**SiC (P6_3mc): finding the strain along [0001] under uniaxial stress that gives the wanted minimum direct gap**

At which strain along [0001] under uniaxial stress does the minimum direct gap of SiC (P6_3mc) come to 3.236 eV, within 0.006 eV? We run PBEsol calculations in FLEUR MaX-R8.1 to find out. These calculations start from structures that we relax beforehand with PBE. At present the workflow accepts just the settings 0, +1, +2 and +3 %.

At +1 %, the first calculation yields 3.198 eV.

This is too low, and one run does not show which way to go, so we make a second run at +2 %. It gives 3.157 eV.

Drawing a straight line through the last two results, we expect the target at about +0.1 %. The closest setting we can use is 0 %, which gives 3.236 eV.

That meets the tolerance, and the search for 3.236 eV ends here.